This section finds, by PBEsol calculations in Quantum ESPRESSO, the biaxial strain in the (001) plane at which the volume per atom of TiPdSi2 (P4/mmm) comes within 0.02 Å³ of 13.96 Å³. Calculations are available only at -1, 0, +1 and +2 %.

The first run, at 0 %, gives 13.83 Å³. The result is too low. The next setting, +2 %, was taken on the side indicated by the fact that stretching a crystal usually gives it more volume. It gave 14.05 Å³.

By a linear estimate from the two latest runs, the target lies at about +1.2 %. The run is made at +1 %, the nearest possible setting, and gives 13.95 Å³. This satisfies the tolerance for the target value 13.96 Å³, and the search ends after three runs.